## Target minimum direct gap in crystals of two elements: a candidate search

For 12 crystals of two elements, the aim is to find one with a minimum direct gap of 5.6 eV (tolerance 0.2 eV). The minimum direct gap was obtained one candidate at a time, using G0W0@PBE in VASP. The structures used were not relaxed with the present method but had been relaxed earlier with r2SCAN+D3(BJ). The following table lists the mean atomic mass of the candidates, which is known beforehand.

\begin{tabular}{lr}
\hline
candidate & mean atomic mass (u) \\
\hline
H2Se (P4\_2nm) & 27.00 \\
GaTe (R3m) & 98.66 \\
RuS2 (Pnnm) & 55.06 \\
PCl2 (P-1) & 33.96 \\
LiCl (zinc blende) & 21.20 \\
GaS (P6\_3/mmc) & 50.89 \\
ZrBr4 (P2/c) & 82.17 \\
AsI3 (R-3) & 113.91 \\
AuI (P4\_2/ncm) & 161.94 \\
ZrSe2 (P2\_1/c) & 83.06 \\
CrO3 (Ama2) & 25.00 \\
GaSe (P6\_3/mmc) & 74.35 \\
\hline
\end{tabular}

Previous results on crystals of two elements were used as a guide. For these, a higher mean atomic mass has mostly been accompanied by a smaller minimum direct gap.

The first candidate is GaTe, for which a minimum direct gap of 1.5 eV is obtained. This is too low, so a crystal with a lower mean atomic mass is taken next: LiCl, with a mean atomic mass of 21.20 u. It gives 8.9 eV. From a straight line through the two most recent results, a mean atomic mass of about 55.74 u is expected to meet the target. RuS2, with 55.06 u, is nearest among those left and yields 1.6 eV. Taking the last two results as a straight line, the target corresponds to a mean atomic mass of roughly 36.51 u. PCl2 (33.96 u) is the nearest remaining candidate, and 4.7 eV is obtained for it. A linear estimate from the last two results places the target near a mean atomic mass of 27.83 u. The closest remaining candidate is H2Se, at 27.00 u, which gives 5.6 eV. The search therefore stops here, since this is the crystal that was sought.